### Adjustment of biaxial strain in the (001) plane to reach a specified volume per atom for ZnSiN2 (P2_1/c)

The biaxial strain in the (001) plane at which the volume per atom of ZnSiN2 (P2_1/c) reaches 10.50 Å³, within 0.01 Å³, is determined from LDA calculations performed with CP2K 2026.2. Runs could be performed at -1.5, -1, -0.5 and 0 % only.

At -1 %, a value of 10.43 Å³ is obtained.

0 % was tried next, because the value so far was too low and stretching a crystal usually gives it more volume. It gave 10.57 Å³.

The target is estimated at roughly -0.50 % by a straight line through the last two points. The calculation is performed at the nearest available setting, -0.5 %, giving 10.50 Å³.

With this value, the target of 10.50 Å³ is reached within the tolerance after three runs, and the search was stopped.